# Searching crystals that contain lithium for a target longitudinal speed of sound

Among 14 crystals that contain lithium, one with a longitudinal speed of sound of 4.82 km/s is sought. The tolerance is 0.10 km/s. Candidates are calculated one after the other with PBEsol in VASP.

The table below gives the known mean atomic mass of each candidate.

| candidate | structure | mean atomic mass (u) |
|---|---|---|
| NaLiS | P4/nmm | 20.66 |
| LiAgPbN2 | P-4m2 | 70.00 |
| LiGaTe2 | I-42d | 82.97 |
| LiCu3 | Cu3Au type | 49.39 |
| Rb3LiI4 | Pm-3m | 96.37 |
| Ba2LiBrO6 | Fm-3m | 45.75 |
| NaLi5Bi2 | P3m1 | 59.46 |
| Ca2LiIn | Heusler | 50.48 |
| RbLiI2 | P4/mmm | 86.55 |
| Li3TaS4 | P-43m | 41.25 |
| LiIrS2 | P-3m1 | 65.82 |
| CaLiSb | P4/nmm | 56.26 |
| LiNO3 | R-3c | 13.79 |
| Li2PtO2 | Immm | 48.19 |

Earlier results for crystals that contain lithium show a trend. Those with a higher mean atomic mass mostly have a lower longitudinal speed of sound. This guides the choice. The rule applies only to crystals that contain lithium.

A first calculation for CaLiSb gives 4.46 km/s. Too low. The next pick is LiCu3, whose mean atomic mass is lower, at 49.39 u. The result is 4.83 km/s. LiCu3 reaches the target of 4.82 km/s with 4.83 km/s. That took two runs.